For Y3Al3In2N8 (Cm), the share of Al replaced by Ga is sought at which the lattice parameter a equals 21.187 Å, with a tolerance of 0.008 Å. The values are obtained from calculations with PBEsol in the unnamed code. For this purpose, computations are limited to the values 0, 33.3, 66.7 and 100 %.

An initial calculation at 100 % yields 21.208 Å.
Because the initial run employed an extreme setting and its result exceeded the target, the search can continue in one direction only. The setting 66.7 % is taken next and yields 21.186 Å.
The value falls within the accepted tolerance, which brings the search to an end after two runs.
Interpolating between the calculated points, the target of exactly 21.187 Å would be reached at approximately 68.2 %.